**Finding a crystal with a set formation energy among crystals that contain barium**

I searched 11 crystals that contain barium for one with a formation energy of -1.5028 eV/atom, allowing 0.0800 eV/atom either way. The formation energy of each candidate came from a separate HSE06 calculation in VASP 6.6.1. Earlier calculations give the volume per atom for every candidate, listed here:

| candidate | structure | volume per atom (Å³) |
|---|---|---|
| Ba4BiPSe | I4mm | 43.9 |
| Ba2Ca2BiPS | I4mm | 33.7 |
| BaLiCuO2 | P-4m2 | 16.3 |
| Ba2ZrO4 | I4/mmm | 16.8 |
| BaCa2PbBiSbS | I4mm | 34.3 |
| Ba2HfTiO6 | Fm-3m | 13.4 |
| BaSr3Ni4O8 | Imm2 | 14.5 |
| BaTiSe3 | P4mm | 25.8 |
| BaTaNO2 | P4mm | 14.2 |
| BaS2 | Immm | 30.5 |
| BaSrScSbO6 | R3 | 13.5 |

Earlier results for crystals that contain barium show that those with a larger volume per atom mostly have a higher formation energy. That gives a sensible way to choose which candidate to try.

I started with BaCa2PbBiSbS, which gives -1.1119 eV/atom. That is too high, so the next candidate should have a smaller volume per atom: BaS2, with a volume per atom of 30.5 Å³. It gives -1.5566 eV/atom. This crystal is the answer, since its result is within the tolerance of the target.